At which shear strain between [0001] and [11-20] does the band gap of CdSe (wurtzite) come to 1.216 eV, within 0.005 eV? EV93 calculations in VASP 6.6.1 were used to find out. Structural relaxation had been done separately, with HSE06. The available runs covered 0, +2.25, +4.5 and +6.75 %, and nothing in between or beyond.

The starting point was 0 %. The result was 1.281 eV. Since the first run was already at the limit of the range and gave too high a value, the remaining settings all lay in one direction. +4.5 % was selected next. Result: 1.217 eV. The result met the target of 1.216 eV within the tolerance, so no further runs were made.